To find the biaxial strain in the (001) plane at which PdPtSi2 (Pmn2_1) has a mean nearest-neighbour distance of 2.4432 Å (within 0.0005 Å), I ran PBE calculations in VASP 6.6.1. Only 0, +1, +2 and +3 % are available as settings for the runs.

The first run is at +3 % and gives 2.4540 Å. So far the value is too high. The next setting follows from the fact that stretching a crystal usually moves its atoms apart, which points to +1 %. Its result is 2.4482 Å. Drawing a straight line through the last two results gives roughly −0.7 %. The next run is at 0 %, the nearest available setting, and gives 2.4435 Å. This is close enough to 2.4432 Å, and the search ends after three runs.